## Lattice parameter a of Sr2TiO4 (I4/mmm) as a function of pressure

Calculations with rigid-ion Morse in LAMMPS determine the pressure at which the lattice parameter a of Sr2TiO4 (I4/mmm) comes to 3.8191 Å, within 0.0060 Å. The available settings are limited to 0, 5, 10 and 15 GPa.

The search starts at 0 GPa, which gives 3.8693 Å. So far the value was too high. The next setting, 5 GPa, lies on the side indicated by the fact that pressure usually shortens the lattice parameters. Its result was 3.8177 Å. This meets the target of 3.8191 Å within the tolerance, and the search stops after two runs.